Search over biaxial strain in the (0001) plane for a chosen in-plane stress of GaInSbP (P3m1)

For GaInSbP (P3m1), the biaxial strain in the (0001) plane giving an in-plane stress of -1.50 GPa, to within 0.10 GPa, was sought through a series of calculations with PBE in VASP. The runs were restricted to the following settings: -1.6, -0.8, +0.8 and +1.6 %.

The run at -0.8 % came first and gave -0.75 GPa. -1.6 % was tried next and gave -1.48 GPa. It had been chosen because the value was too high and because more stretching needs more tensile stress. This met the tolerance, and the search stopped after two runs.